For ZrB2 (P6/mmm), we vary the share of Zr replaced by V until the maximum zone-centre vibration frequency matches 942 cm⁻¹ to within 7 cm⁻¹, calculated with PBEsol in VASP 6.6.1. Runs can be carried out only at 0, 33.3, 66.7 and 100 %, with no intermediate settings.

The first run, at 33.3 %, gives 853 cm⁻¹.
The value is too low. To learn which way to move, a second run at 100 % is made, giving 955 cm⁻¹.
Since the results at 33.3 % and 100 % bracket the target, we run at 66.7 %, between them, and obtain 938 cm⁻¹.
This lies within the tolerance, and the search ends after three runs.
Linear interpolation places exactly 942 cm⁻¹ at roughly 74.5 %.